For TiSn3O8 (Immm), the question is which strain along [100] under uniaxial stress brings the mean nearest-neighbour distance to 1.9948 Å, within 0.0007 Å. Runs with PET-MAD-S 1.6 in UPET settle it. Calculations are available only at the following settings: -4.5, -3, -1.5 and 0 %.

We begin at 0 % and obtain 2.0035 Å.

The value so far is too high. Since stretching a crystal usually moves its atoms apart, the next setting lies on the side that corrects this, and it is -3 %. It gives 1.9946 Å. The target of 1.9948 Å is thus met within the tolerance, and the search ends.